### Strain along [11-20] under uniaxial stress needed for a chosen transverse strain in MoS2 (P6_3/mmc)

At what strain along [11-20] under uniaxial stress does the transverse strain of MoS2 (P6_3/mmc) reach −0.232 %, within 0.050 %? Calculations with SevenNet-0+D3(BJ) in SevenNet were used to find out. Bear in mind that we can only look at -1.5, -0.75, +0.75 and +1.5 %, since those are the settings for which runs can be done here.

The first run, at +1.5 %, gives −0.445 %. The value so far is too low. Since a crystal that is stretched in one direction usually shrinks across it, the next setting to try is −0.75 %, which gives 0.237 %. A straight line through the last two runs reaches the target at about +0.80 %. The nearest available setting is +0.75 %, which gives −0.229 %. The search is finished: the result lies within the tolerance, reached in three runs.